## A target Drude plasma energy among crystals that contain hafnium

Which of 11 crystals that contain hafnium has a Drude plasma energy of 5.102 eV, to within 0.100 eV? We calculate the Drude plasma energy with PBEsol in the unnamed plane-wave code, one candidate at a time. For reference, the table below lists the volume per atom of every candidate, taken from earlier calculations.

| candidate | structure | volume per atom (Å³) |
|---|---|---|
| HfTiSiGe | Cmm2 | 16.24 |
| HfAlC2 | P-6m2 | 13.13 |
| HfRu2Ge | P4/mmm | 15.00 |
| HfTaCN | R3m | 11.24 |
| HfNbC2 | P4/mmm | 11.57 |
| HfW2N | Cmmm | 14.35 |
| Hf2Cu | I4/mmm | 18.08 |
| HfTaNbN3 | I4mm | 10.82 |
| Zr2HfCN2 | P3m1 | 11.98 |
| HfTi2N3 | I4/mmm | 10.14 |
| Hf2TiMoN2 | Amm2 | 13.46 |

The choice is guided by what earlier results show for crystals that contain hafnium, namely that a larger volume per atom mostly comes with a lower Drude plasma energy.

1. For the first candidate, HfTi2N3, the calculation gives 6.709 eV.
2. The result lies above the target. We therefore move to Zr2HfCN2, with a larger volume per atom of 11.98 Å³, and obtain 7.133 eV.
3. The result for Zr2HfCN2 runs against the guide and away from the target, which shows that the volume per atom alone does not settle the matter. The search continues. To bring the value down, we pick HfRu2Ge, whose volume per atom of 15.00 Å³ is larger. This yields 3.266 eV.
4. From a straight line through the last two results, the target should lie at a volume per atom of about 13.57 Å³. Among the remaining crystals, Hf2TiMoN2 is closest with 13.46 Å³. Its result is 3.550 eV.
5. That is too low, so next we take a crystal with a smaller volume per atom: HfAlC2, whose volume per atom is 13.13 Å³. It gives 5.107 eV.

The result for HfAlC2, 5.107 eV, lies within the tolerance, so we stop here.